**Which of the crystals that contain scandium has the wanted bulk modulus?**

Here the question is which of 14 crystals that contain scandium reaches a bulk modulus of 215.9 GPa, within 7.0 GPa. The candidates are calculated with SevenNet-0 in SevenNet, one at a time. The following table shows the volume per atom of the candidates, as found in earlier calculations.

```
candidate   structure  volume per atom (Å³)
La2ScInO6          R3                14.317
Sc2PdPtBi2        R3m                23.196
ScAl3O6           R32                 9.549
ScGeSbTe4        Cccm                30.996
ScAl3N4         Pm-3m                 9.294
ScTiCo4         F-43m                12.807
Sc3InO6            Pm                12.895
Sc2Ta2AgAu         Cm                19.720
LaScAl4          Pmma                20.445
LiScTe2           R3m                34.095
Sc4ZnCdO8       F-43m                12.871
LuScNb2O8          P2                12.419
ScNbInC        P6_3mc                17.011
Sc3MnBC3           Cm                11.704
```

Earlier results for crystals that contain scandium show that those with a larger volume per atom mostly have a lower bulk modulus, and this guides the choice of candidates. The search starts with LiScTe2, which gives 19.9 GPa. Below the target: a smaller volume per atom is needed, and LuScNb2O8, at 12.419 Å³, gives 144.6 GPa. That is too low, so the next candidate should have a smaller volume per atom: ScAl3N4, at 9.294 Å³. It gives 300.5 GPa. A linear estimate from the two most recent results suggests a volume per atom of roughly 10.990 Å³. The closest candidate left is Sc3MnBC3, at 11.704 Å³, which yields 127.8 GPa. A straight line through the last two results puts the target at a volume per atom of about 10.475 Å³. Of the remaining candidates, ScAl3O6 comes nearest, with 9.549 Å³, and gives 214.1 GPa. This matches the target within the tolerance, so this crystal is the one we were looking for.